Among 10 crystals of three elements, I looked for a maximum zone-centre phonon frequency without LO shift of 382.2 cm⁻¹ to within 10.0 cm⁻¹, calculating one candidate at a time with MACE-MPA-0+D3(BJ) in MACE.

The table below lists the bulk modulus for every candidate, taken from earlier calculations.

| candidate | structure | bulk modulus (GPa) |
|---|---|---|
| YScN2 | P-4m2 | 125.47 |
| MgZn5O6 | Cm | 138.82 |
| Sn4SeS7 | P3m1 | 39.54 |
| MgZn4S5 | R3m | 72.96 |
| AlInO3 | R-3c | 188.80 |
| Ga6As5N | P3m1 | 75.86 |
| YSc2N3 | C2/m | 184.17 |
| Bi4Sb2Te9 | C2/m | 39.00 |
| La4N2O3 | Pnnm | 90.11 |
| GaInSe2 | P-3m1 | 33.85 |

In earlier results for crystals of three elements, a higher bulk modulus is mostly paired with a higher maximum zone-centre phonon frequency without LO shift. I used that pattern to decide which candidate to try.

1. I started with Ga6As5N, which gives 541.4 cm⁻¹.
2. The value is too high, so the next candidate has a lower bulk modulus: Bi4Sb2Te9, at 39.00 GPa, giving 165.1 cm⁻¹.
3. Fitting a straight line to the last two results suggests a bulk modulus of about 60.27 GPa. The nearest remaining candidate, MgZn4S5 with 72.96 GPa, gives 383.7 cm⁻¹.

So this is the crystal the search was meant to find.